The aim is to establish, by r2SCAN calculations in VASP, the biaxial strain in the (001) plane at which the band gap of ZrTiSn2O6 (Amm2) equals 2.193 eV to within 0.004 eV. Runs are limited to -1.5, -0.75, 0, +0.75 and +1.5 %, and no intermediate settings are available.

The first run, at 0 %, gives 2.231 eV.

The value is above the target. With only one point the direction is unknown, so we tried −0.75 %, which gives 2.211 eV.

The last two runs, joined by a straight line, point to about −1.42 %. The run at −1.5 %, the nearest available, gives 2.193 eV.

That lies within tolerance, and no further runs are needed.